Among 13 crystals that contain scandium, one with an effective hole mass of 0.760 mₑ, within 0.040 mₑ, is sought. Each candidate gets a separate LDA calculation in Quantum ESPRESSO.

From earlier calculations, the candidates have the following minimum direct gaps:

```
candidate      structure  minimum direct gap (eV)
Sc2AlIn3N6          C2/m                    2.618
LaScO3              P3m1                    3.834
ScInN2            P4/mmm                    1.010
ScNiAs      half-Heusler                    1.342
Sc2GaN3            P-3m1                    1.908
ScAl2InN4           P3m1                    1.708
La2ScAlO6         P4/mmm                    2.854
ScAlO3               R3c                    4.878
ScGaN2                Cm                    2.059
ScBO3               R-3c                    4.290
Sc2GaInO6          P-3m1                    2.291
Sc2AlInN4           R-3m                    1.993
Sc2InN3           I4/mmm                    0.407
```

The choice draws on earlier results for crystals that contain scandium: there, a larger minimum direct gap usually comes with a larger effective hole mass.

The first run, on ScBO3, yields 1.580 mₑ.

This is too high, so the next candidate has a smaller minimum direct gap: Sc2GaInO6, at 2.291 eV. It gives 0.717 mₑ.

Linear estimate: a minimum direct gap of about 2.391 eV. Nearest remaining candidate: Sc2AlIn3N6, at 2.618 eV, giving 0.482 mₑ.

Contrary to the rule, the result for Sc2AlIn3N6 is further from the target. Other factors besides the minimum direct gap play a part, and the search proceeds. A larger minimum direct gap should raise the result, so LaScO3 (3.834 eV) follows and gives 2.054 mₑ.

The last two results, joined by a straight line, place the target at a minimum direct gap of about 2.833 eV. La2ScAlO6, at 2.854 eV, is nearest and gives 0.744 mₑ.

This crystal fits the target, and no further candidates are needed.